The question: at which biaxial strain in the (110) plane does the product of resistivity and mean free path of TiRu (CsCl type) reach 14.4 ×10⁻¹⁶ Ω m², within 0.1 ×10⁻¹⁶ Ω m²? Calculations with PBEsol in the unnamed plane-wave code answer it. Only the settings 0, +1, +2 and +3 % are open to us.

At +3 %, the first run yields 15.5 ×10⁻¹⁶ Ω m².
The search starts at the edge of the range of settings. That first value is already too high. So every remaining candidate lies on one side. Next comes +1 %. The result is 14.9 ×10⁻¹⁶ Ω m².
Fitting a straight line to the last two runs gives about −0.7 %. So the next run is at 0 %. It gives 14.4 ×10⁻¹⁶ Ω m².
This meets the target within the tolerance. The search took three runs.